### Tuning the transverse strain of NbN (WC type) by strain along [11-20] under uniaxial stress

The strain along [11-20] under uniaxial stress is sought at which the transverse strain of NbN (WC type) comes to -0.196 %, to within 0.040 %. Runs use r2SCAN with the unnamed plane-wave code. The entries for this crystal cover -2, -1, +1 and +2 % and no other settings.

The first run, at -1 %, gives 0.221 %.
The current result is too high, and a crystal that is stretched in one direction usually shrinks across it. The search therefore moves to +1 %. This gives -0.224 %.
The result lies within the tolerance, and the search stops here.
Interpolation between the runs puts the exact value of -0.196 % at about +0.87 %.